Calculations with PBE in VASP determine at which strain along [110] under uniaxial stress the volume per atom of Sr2ZrFeO6 (Fm-3m) reaches 12.61 Å³ within 0.01 Å³. Computations were restricted to -1.6, -0.8, 0 and +1.6 %.

The first run, at 0 %, gives 12.52 Å³.
The result is too low. It is known that stretching a crystal usually gives it more volume, which points to +1.6 %. The run at +1.6 % gives 12.61 Å³.
The result matches the target of 12.61 Å³ within tolerance, and no further runs are needed.